We want to find the biaxial strain in the (010) plane that brings the strain normal to the plane of MgZnO2 (Pmmn) to 1.03 %, with a tolerance of 0.20 %, using PET-OMat-S calculations in UPET. In this exercise the calculations can be carried out only at the settings -2, -1, +1 and +2 %, so the answer must be chosen from among these values.

The first run, at +2 %, gives -1.85 %.

At this stage the value is too low. It is known that a crystal that is stretched in a plane usually gets thinner across it, and so the setting +1 % should bring the value closer to the target. The run gives -0.95 %.

A straight line through the last two runs reaches the target at about -1.2 %. The nearest available setting is -1 %, and it gives 1.02 %.

The result is within the tolerance of the target, so we stop here, having made three runs.